### Picking one of the crystals of space group R-3m by its density

Using PET-OMat-S in UPET, we calculate the density of 12 crystals of space group R-3m, one at a time, until we find one at 6.61 g/cm³ within 0.30 g/cm³.

For every candidate, the mean atomic mass is known in advance and listed below.

```
candidate,mean atomic mass (u)
Sr2N,63
Hf4CN3,96
LiMnS2,31
HfSnS4,71
Si7Ge,34
Co3Ru4,83
Sc5Ga2N7,33
Co3Ir2Si10,56
Ce2AsN,92
Cu3Rh,73
Li2TaCo3O8,36
CoAuSi4,61
```

For crystals of space group R-3m, earlier results point to a simple trend: the mean atomic mass and the density tend to rise together, so a higher mean atomic mass mostly means a higher density. That trend guides our choice.

Starting with Cu3Rh, we find a density of 9.70 g/cm³. We are too high, which points to a crystal with a lower mean atomic mass. With 56 u, Co3Ir2Si10 fits, and it gives 6.66 g/cm³. That makes this crystal the one we wanted, and the search is done.